### Adjusting the share of Si replaced by P to set the lattice parameter b of Si4Ge7Sn (Cm)

At which share of Si replaced by P does the lattice parameter b of Si4Ge7Sn (Cm) reach 4.0815 Å, within 0.0020 Å? We answer this with a series of GFN1-xTB calculations in tblite 0.8.0. Runs were possible at 0, 8.33, 12.5 and 25 % and at no other settings, which limits the question to these points.

We begin at 8.33 %, which yields 4.0875 Å. The value is too high. Because one run cannot indicate the direction, a second one at 25 % is needed, and it gives 4.2899 Å. Reversing direction after the last step moved away from the target, a run at 0 % gives 4.0822 Å. This lies within the tolerance, so the search ends here.